We want the biaxial strain in the (0001) plane at which the mean nearest-neighbour distance of SiS2 (CdI2 type) comes to 2.2982 Å, give or take 0.0030 Å. Calculations with HSE06+D3 in VASP should tell us. Keep in mind that the calculations can only be done at -1.5, 0, +1.5 and +3 %.

We start at 0 % and get 2.2877 Å. So far the result is too low. We know that stretching a crystal usually moves its atoms apart, so that points to +3 % as the next setting. It gives 2.3211 Å. A straight line through the last two runs reaches the target at about +0.9 %. The nearest available setting is +1.5 %, which gives 2.3044 Å. Neither 0 % nor +1.5 % gets within the tolerance, although the target of 2.2982 Å lies between their results. The closer of the two is +1.5 % (2.3044 Å). Drawing a straight line between them, the target would be reached at roughly +0.9 %.